Which of 11 crystals that contain gallium has a band gap of 0.87 eV, to within 0.10 eV? The band gap is calculated for one candidate after another with LDA in GPAW. Before these calculations, all structures were relaxed with PBE.

Below, each candidate is listed with its known mean atomic mass.

```
candidate      structure  mean atomic mass (u)
AlGa4N5               Cm                 37.59
Ga4Ag4TeSeS6          P1                 69.33
AlGa5P6             P3m1                 46.79
SrScGaO4            I4mm                 38.04
Ga2PN               P3m1                 46.11
GaCu3Ag3Sb           R3m                 88.22
AlGa2In2As2P3         Cm                 63.88
CaGa2P2             R-3m                 48.29
LiGaF4              R-3m                 25.44
Ga2Sb4As4PN         C222                 80.93
Al3Ga2As5           Imm2                 59.50
```

Guiding the choice is a rule from earlier results for crystals that contain gallium: as mean atomic mass rises, band gap mostly falls.

The first candidate is AlGa2In2As2P3, with a band gap of 0.48 eV.

Too low. Next is Al3Ga2As5, whose mean atomic mass of 59.50 u is lower, with a result of 0.90 eV.

That matches 0.87 eV closely enough, so the search stops after two runs.